The aim is to find which of 11 crystals of space group P3m1 has a maximum zone-centre phonon frequency without LO shift of 426.28 cm⁻¹, to within 20.00 cm⁻¹. The maximum zone-centre phonon frequency without LO shift is calculated for one candidate at a time with r2SCAN in the unnamed code.

The mean nearest-neighbour distance of each candidate is known from earlier calculations and is listed below.

```
candidate,mean nearest-neighbour distance (Å)
In3AsPN,2.3841
In3BN4,1.9334
Zn3TeS2,2.3777
GeSn2C,2.3275
Cd3TeS2,2.5886
In6SbAs3P2,2.6225
Sc3GaAs4,2.6027
AlGaIn4N6,2.0423
Al2InP3,2.3935
Al5GaAs3P3,2.3962
WMoSiGe,2.5155
```

Previous results show a tendency, within crystals of space group P3m1, for a larger mean nearest-neighbour distance to go with a lower maximum zone-centre phonon frequency without LO shift. This informs the order in which candidates are examined. A first calculation, for Al5GaAs3P3, returns 465.01 cm⁻¹. With the value above the target, a candidate with a larger mean nearest-neighbour distance is needed, and Cd3TeS2 (2.5886 Å) gives 287.98 cm⁻¹. Since the result is below the target, WMoSiGe is chosen next for its smaller mean nearest-neighbour distance of 2.5155 Å. Its result is 424.20 cm⁻¹. This is the crystal that was sought, and the search ends here.